### Finding a crystal with the right maximum atomic spin moment among crystals that contain cobalt

Among 13 crystals that contain cobalt, which one has a maximum atomic spin moment of 2.67 μB, within 0.05 μB? We calculate the maximum atomic spin moment one candidate at a time with BEEF-vdW in VASP 6.6.1. The geometries used here come from an earlier relaxation with PBEsol.

Each candidate's density of states near the Fermi level is already known from earlier calculations, and the table below lists them:

```
candidate,DOS within 0.2 eV of the Fermi level (states/eV per atom)
Co3Pd2 (P-3m1),0.998
Co3Pt2 (P-3m1),0.934
GaFe3Co4 (P4/mmm),0.521
MnAlCo2 (Heusler),0.511
Co5Ni4 (I4/mmm),1.002
Co5Cu3 (R-3m),1.078
Fe3Co2 (I4/mmm),0.682
Ti2Co (I4/mmm),0.849
CrFeCoGe (F-43m),0.698
Co3Ni2 (P-3m1),1.120
CoNi (WC type),1.029
GaCo4Ni3 (P4/mmm),1.186
Fe2Co5Ni2Si (P4/mmm),1.054
```

We lean on earlier results for crystals that contain cobalt here, which show that those with a higher density of states near the Fermi level mostly have a smaller maximum atomic spin moment.

1. We start with CoNi, and its maximum atomic spin moment comes out as 1.66 μB.
2. Since that is too low, Fe3Co2, with a lower density of states near the Fermi level of 0.682 states/eV per atom, is next. Result: 2.71 μB.

So this is the crystal we were looking for.